The question here is which strain along [001] under uniaxial stress gives ScGaO3 (Pnma) a band gap of 3.99 eV, within 0.01 eV. It is answered by a series of PBE calculations in Quantum ESPRESSO 7.5. Calculations are available only at the settings -1.5, -0.75, 0, +0.75 and +1.5 %.

The initial run is made at -1.5 % and gives 4.18 eV. First run: extreme setting, value too high. Only the settings on one side remain, so 0 % comes next. Result: 4.09 eV. A linear estimate from the last two results places the target near +1.67 %. The closest setting that can be used is +1.5 %, and it yields 3.99 eV. Since this value is within the tolerance of the target value, no further runs are needed.